## Control of volume per atom in Ba2MnCrO6 (P-3m1) by biaxial strain in the (0001) plane

The aim is to find the biaxial strain in the (0001) plane at which Ba2MnCrO6 (P-3m1) has a volume per atom of 14.174 Å³, within 0.040 Å³. The volume per atom is calculated with PET-OMat-S in UPET 0.3.1. The available settings are limited to -1, 0, +1 and +2 %.

A first calculation at 0 % gives 14.437 Å³. Given that stretching a crystal usually gives it more volume and that the present value is too high, the next run uses -1 %. Its result is 14.181 Å³. This meets the target of 14.174 Å³ within the tolerance, and no further runs are needed.